Determination of the biaxial strain in the (001) plane yielding a specified mean nearest-neighbour distance for RuOsB4 (Pmm2)

A mean nearest-neighbour distance of 1.8989 Å, within 0.0030 Å, was sought for RuOsB4 (Pmm2) by varying the biaxial strain in the (001) plane. All runs were performed with PBEsol in the unnamed code. The settings available for the runs are limited to -2, -1, 0, +1 and +2 %.

At 0 %, the first calculation yielded 1.9317 Å.

Because stretching a crystal usually moves its atoms apart, a value that is too high indicates on which side the next setting should lie. Accordingly, -2 % was tried, with a result of 1.8973 Å. With this, the target was reached to within the tolerance after two runs in total.